At which shear strain between [100] and [001] does the mean nearest-neighbour distance of Al3CoNi2 (P4/mmm) reach 2.4360 Å, within 0.0030 Å? We answered this with calculations using PBE in SIESTA. The available runs are restricted to 0, +2.25, +4.5 and +6.75 %, and intermediate settings were not computed.

Starting at +4.5 %, we obtain 2.4539 Å. As the result is too high and the direction is not yet known, a second run at 0 % followed, giving 2.4907 Å.

A straight line through the last two runs reaches the target at about +6.7 %. The nearest available setting is +6.75 %, which gives 2.4356 Å. This lies within the tolerance around the target of 2.4360 Å, so the search ends after three runs.